The task is to find the biaxial strain in the (0001) plane at which CoIr (R-3m) has a strain normal to the plane of -0.35 %, within 0.05 %. I use PBEsol calculations in VASP for it. Keep in mind that the setup allows -1, -0.5, +0.5 and +1 % and nothing else.

My first run is at +0.5 %. It gives -0.24 %. So far the value comes out too high. I choose +1 % next because a crystal that is stretched in a plane usually gets thinner across it, and it gives -0.49 %. Although -0.35 % falls between the results for the neighbouring settings +0.5 % and +1 %, neither of them comes within the tolerance, so the search ends without a match. Of the two, +0.5 % comes closest with -0.24 %, and interpolating linearly between them puts the target near +0.72 %.